## Search for the biaxial strain in the (001) plane that gives Nb (bcc) a target Fermi velocity

Target: a Fermi velocity of 5.628 ×10⁵ m/s for Nb (bcc), within 0.010 ×10⁵ m/s, reached by adjusting the biaxial strain in the (001) plane. Each run is an rSCAN calculation in Quantum ESPRESSO. The geometries used here come from an earlier relaxation with r2SCAN. Runs are restricted to the settings -3, -1.5, 0, +1.5 and +3 %.

A first run at +3 % gives 5.577 ×10⁵ m/s.

An extreme setting was used first and produced a result below the target. Only one side of the range is left to search. +1.5 % gave 5.632 ×10⁵ m/s. The target of 5.628 ×10⁵ m/s is met within the tolerance. The search is complete after two runs.